Which of 11 crystals of space group P1 that contain phosphorus has a band gap of 1.8 eV, within 0.1 eV? We calculate the band gap one candidate at a time with HSE06 in VASP. Before these calculations, each structure was relaxed with r2SCAN.

Already known for all candidates is the mean atomic mass, shown below.

| candidate | mean atomic mass (u) |
|---|---|
| Ga5InAs5P | 72.42 |
| Al3InAs2P2 | 50.94 |
| Al2In4SbAs3P2 | 76.81 |
| Ga6In6Sb9AsP2 | 97.50 |
| Nb2AsP | 72.93 |
| Cd2SiGeAs3P | 72.66 |
| Ga3In3As5P | 79.93 |
| Al4Ga2SbAs3P2 | 54.65 |
| Al2GaSbAsP | 58.56 |
| Al5In3As4P4 | 56.43 |
| Al2GaInSbP3 | 56.65 |

Earlier results for crystals of space group P1 that contain phosphorus show that a higher mean atomic mass mostly goes with a smaller band gap, which guides the choice. Cd2SiGeAs3P is tried first, with a band gap of 1.3 eV. This is too low, so a crystal with a lower mean atomic mass follows: Al2GaSbAsP (58.56 u), giving 1.8 eV. This is the crystal sought, found after two runs.